Which of these 11 crystals of space group Cc reaches a minimum optical phonon frequency of 19.5 cm⁻¹ within 2.0 cm⁻¹? Running them in turn with PET-OMat-S in UPET 0.3.1.

Bulk modulus of the candidates, from earlier calculations:

| candidate | bulk modulus (GPa) |
|---|---|
| Mg2VAlO6 | 104 |
| Ni3IrSi4 | 176 |
| Au2SiS3 | 16 |
| WSnO5 | 83 |
| Nb3AsP2 | 175 |
| Hf3TiN2 | 187 |
| AlAgSeS | 57 |
| InAgSeS | 47 |
| ZrHfSi3 | 132 |
| Hf3RuN2 | 189 |
| NbInBi | 76 |

Earlier results on crystals of space group Cc: bulk modulus and minimum optical phonon frequency mostly rise together. A higher bulk modulus usually means a higher minimum optical phonon frequency. This guides which candidate to try. First candidate: Hf3TiN2. Minimum optical phonon frequency: 63.8 cm⁻¹. The value is too high. With a lower bulk modulus of 104 GPa, Mg2VAlO6 is next and gives 86.3 cm⁻¹. Wrong direction with Mg2VAlO6, despite its bulk modulus. Keep searching. Over target, so lower bulk modulus next. Candidate Au2SiS3, bulk modulus 16 GPa. Result: 20.4 cm⁻¹. That matches the target of 19.5 cm⁻¹. This is the crystal we looked for.